Finding the pressure at which SnBr4 (P2_1/c) attains a chosen lattice parameter c

I sought the pressure at which the lattice parameter c of SnBr4 (P2_1/c) reaches 10.0633 Å within 0.1000 Å, using rev-vdW-DF2 calculations in VASP. Calculations can be carried out only at the following settings: 0, 2, 4 and 6 GPa.

I started the search at 2 GPa, which gave 9.8360 Å.

The value obtained so far was too low. Since pressure usually shortens the lattice parameters, I chose 0 GPa as the next setting, which gave 10.3684 Å. Neither 0 GPa nor 2 GPa brought the result within the tolerance, although these adjacent settings bracket the target of 10.0633 Å. The best of the two is 2 GPa, at 9.8360 Å. By linear interpolation, the target would be met at approximately 1.1 GPa.